**Finding the pressure at which SnPbBi2O6 (R32) reaches a set lattice parameter c**

For SnPbBi2O6 (R32), find the pressure at which the lattice parameter c comes to 14.42 Å within 0.05 Å. Each run is a calculation with PBEsol in VASP. Results can be obtained for 0, 2.5, 5 and 7.5 GPa, and for no other settings.

Run one is made at 0 GPa and gives 15.50 Å. So far the result is too high, and pressure usually shortens the lattice parameters. This points to 2.5 GPa as the next setting. It gives 15.11 Å. A straight line through the last two runs reaches the target at about 6.9 GPa. The nearest available setting is 7.5 GPa, which gives 14.42 Å. The search therefore ends here, after three runs, with a result close enough to 14.42 Å.